Task: among 15 crystals of two elements, find one whose volume per atom is 42.82 Å³, within 0.80 Å³. Candidates are computed one after another. We use r2SCAN+rVV10 in the unnamed code. We already know the mean atomic mass of every candidate. The table lists these values.

```
candidate           mean atomic mass (u)
Rh2Ge (Pnma)                          93
PbI2 (CdI2 type)                     154
TiO2 (rutile)                         27
ZnO (P6_3/mmc)                        41
CdS (P6_3mc)                          72
MgH2 (CdCl2 type)                      9
CdSe (zinc blende)                    96
CdF2 (P6_3mc)                         50
MoTe2 (P2_1/m)                       117
PbSe2 (fluorite)                     122
BN (wurtzite)                         12
TiAl3 (I4/mmm)                        32
CdSe (Cmcm)                           96
InSe (R3m)                            97
HgH2 (I4_1/amd)                       68
```

Earlier results for crystals of two elements show a pattern. Those with a higher mean atomic mass mostly have a larger volume per atom. This guides the choice. We start with CdSe (Cmcm). The result is 24.69 Å³. The value falls short of the target. We pick a higher mean atomic mass. PbI2 has 154 u and yields 42.34 Å³. That is the crystal we wanted. The search took two runs.